### Tuning the band gap of Sr2ZrTiO6 (I4/m) by shear strain between [100] and [001]

At which shear strain between [100] and [001] does the band gap of Sr2ZrTiO6 (I4/m) come to 2.561 eV, within 0.005 eV? Calculations with PBEsol in VASP 6.6.1 are used to answer this. Results can be obtained for 0, +1.8, +3.6 and +5.4 %, and for no setting in between or beyond.

At 0 %, the first calculation gives 2.667 eV. The first run used the setting at one end of the range. Its value was too high. Only settings on one side are left, so +1.8 % is next. It gives 2.643 eV.

Moving further in the same direction to +3.6 % gives 2.611 eV. The linear estimate from the last two runs is about +6.4 %. The closest setting that can be run is +5.4 %, and it gives 2.563 eV. This is within the tolerance, and the search ends here.